**Biaxial strain in its plane needed for a given minimum direct gap in GeSnSb4Te8 (single layer)**

The minimum direct gap of GeSnSb4Te8 (single layer) is to be brought to 0.715 eV, within 0.005 eV, by varying the biaxial strain in its plane. Each run is a PBEsol calculation in VASP. Runs are possible only at the following settings: 0, +1, +2 and +4 %.

A first run at 0 % yields 0.795 eV. An extreme setting was tried first, and its value is too high. The search therefore moves to the remaining side, starting with +2 %, which yields 0.702 eV. The target lies between the results at 0 % and +2 %, so the next run is at +1 %. It gives 0.729 eV. Neither +1 % nor +2 %, which are neighbours, gives a result within the tolerance of the target, although 0.715 eV lies between their results. The best is +2 % at 0.702 eV. Interpolating linearly gives about +1.5 % for the target.